Which of 11 single layers has an in-plane Young's modulus of 176.81 N/m, within 4.00 N/m? The in-plane Young's modulus is calculated for one candidate at a time with MACE-MPA-0+D3(BJ) in MACE 0.3.16. From earlier calculations, the candidates have the following mean nearest-neighbour distances.

```
candidate  mean nearest-neighbour distance (Å)
WMoS4                                   2.4066
BN                                      1.4413
B6P5N                                   1.7054
MnCl2                                   2.5523
Bi2Te3                                  3.0948
B2PN                                    1.5406
WS2                                     2.4113
SnS2                                    2.5853
WMoSe4                                  2.5320
WMoTe4                                  2.7120
WTe2                                    2.7266
```

Candidates are selected according to a trend among single layers: earlier results show that a larger mean nearest-neighbour distance mostly goes with a lower in-plane Young's modulus. MnCl2 is taken first and gives 24.71 N/m. To raise the result, BN, with a smaller mean nearest-neighbour distance of 1.4413 Å, is calculated next: 174.56 N/m. This crystal meets the criterion, and the search concludes after two runs.